### The degree of spin polarisation near the Fermi level of crystals that contain iron: finding a match to a target

One at a time, 9 crystals that contain iron are calculated with TPSS in VASP 6.6.1 until one has a degree of spin polarisation near the Fermi level of 99.23 %, within 3.00 %. The crystal structures come from an earlier relaxation with LDA.

For all candidates the mean atomic mass is known beforehand:

| candidate | structure | mean atomic mass (u) |
|---|---|---|
| FeHS2 | Pnnm | 30 |
| TiFeNiRe | P4mm | 87 |
| CrFePd6 | I4mm | 93 |
| SrFe2PbO6 | P4/mmm | 50 |
| FeHO2 | Pmn2_1 | 22 |
| SrHfFe2O6 | P4/mmm | 47 |
| TiFeIrRe | P4mm | 121 |
| FeHSe2 | Pnnm | 54 |
| SrZrFe2O6 | P4/mmm | 39 |

Earlier results for crystals that contain iron show that those with a higher mean atomic mass mostly have lower values of degree of spin polarisation near the Fermi level. This guides the choice. The first result, for FeHSe2, is 0.12 %. Too low. Moving to a lower mean atomic mass, the next candidate is FeHO2 (22 u), which yields 99.87 %. This crystal is the one looked for, found after two runs.